Matching a target substitution energy within a set of cadmium-doped crystals

Using UPET with PET-OMat-S, we go through 13 cadmium-doped crystals, one at a time, to find a substitution energy of 4.89 eV within 0.20 eV.

From earlier calculations we already know the change in volume per atom of each candidate:

<table>
<tr><th>candidate</th><th>crystal structure</th><th>defect</th><th>change in volume (%)</th></tr>
<tr><td>TiZnO3</td><td>R-3</td><td>Cd-doped, cell of 40 atoms</td><td>1.9</td></tr>
<tr><td>Al3As2P</td><td>Cm</td><td>Cd-doped, cell of 36 atoms</td><td>1.3</td></tr>
<tr><td>Cr4AlCuS8</td><td>F-43m</td><td>Cd-doped, cell of 28 atoms</td><td>2.3</td></tr>
<tr><td>Al2Ga3InN6</td><td>P3m1</td><td>Cd-doped, cell of 36 atoms</td><td>2.6</td></tr>
<tr><td>GaN</td><td>wurtzite</td><td>Cd-doped, cell of 36 atoms</td><td>2.2</td></tr>
<tr><td>Mg2Mn2N</td><td>Cmmm</td><td>Cd-doped, cell of 30 atoms</td><td>1.4</td></tr>
<tr><td>Al4In4Sb3AsP4</td><td>R3m</td><td>Cd-doped, cell of 32 atoms</td><td>−0.1</td></tr>
<tr><td>In</td><td>bcc</td><td>Cd-doped, cell of 32 atoms</td><td>−0.3</td></tr>
<tr><td>Al2GaInO6</td><td>Cm</td><td>Cd-doped, cell of 30 atoms</td><td>5.3</td></tr>
<tr><td>AlGa3As2P2</td><td>Cm</td><td>Cd-doped, cell of 32 atoms</td><td>1.3</td></tr>
<tr><td>InCu4Au3Sn4</td><td>P4mm</td><td>Cd-doped, cell of 24 atoms</td><td>1.1</td></tr>
<tr><td>AlAsN2O</td><td>Cc</td><td>Cd-doped, cell of 30 atoms</td><td>3.6</td></tr>
<tr><td>InCuTe2</td><td>I-42d</td><td>Cd-doped, cell of 32 atoms</td><td>−0.4</td></tr>
</table>

For cadmium-doped crystals, earlier results suggest a simple guide: a larger change in volume per atom usually comes with a higher substitution energy. The first candidate is Cd-doped Mg2Mn2N, with a substitution energy of −1.15 eV. We need to go up, so we try a larger change in volume per atom: Cd-doped Al2GaInO6 at 5.3 %, which gives 5.88 eV. Since the result is above the target, we pick a crystal with a smaller change in volume per atom, namely Cd-doped AlAsN2O (3.6 %). It gives 5.47 eV. That is too high, so the next candidate should have a smaller change in volume per atom: Cd-doped Al2Ga3InN6, with 2.6 %. It gives 4.50 eV. After four runs, the search ends without a match. Judging by the results so far and the rule that guided the search, the crystal we want should have a change in volume per atom between 2.6 % and 3.6 %, but none of the untried candidates falls in that range. The closest result came from Cd-doped Al2Ga3InN6, at 4.50 eV.